The search is for a crystal among 10 crystals of three elements whose maximum zone-centre phonon frequency without LO shift is 262.60 cm⁻¹ within 20.00 cm⁻¹. Calculations with PET-OMAD-S in UPET 0.3.1 are done for one candidate at a time. The following table lists the previously calculated mean nearest-neighbour distance of each candidate.

| candidate | mean nearest-neighbour distance (Å) |
|---|---|
| TiWC (P3m1) | 2.11 |
| HfTa3Si4 (Pmmm) | 2.59 |
| AlCu2Ag (R3m) | 2.53 |
| MoSiGe (I4mm) | 2.62 |
| SiSnC (P3m1) | 2.07 |
| Hf7TaSi8 (Pmmm) | 2.67 |
| TaWC2 (P4/mmm) | 2.20 |
| CuAuSb2 (P-3m1) | 2.69 |
| V6SiAs (Pm-3) | 2.38 |
| Hf4Si3Ge (P2/m) | 2.70 |

Earlier results for crystals of three elements indicate that those with a larger mean nearest-neighbour distance mostly have a lower maximum zone-centre phonon frequency without LO shift, and the choice was guided by this. The first candidate is V6SiAs, for which a maximum zone-centre phonon frequency without LO shift of 355.20 cm⁻¹ is obtained. To bring the result down, AlCu2Ag was tried, having a larger mean nearest-neighbour distance of 2.53 Å. It gives 273.65 cm⁻¹. The search therefore stops here, since this is the crystal that was sought.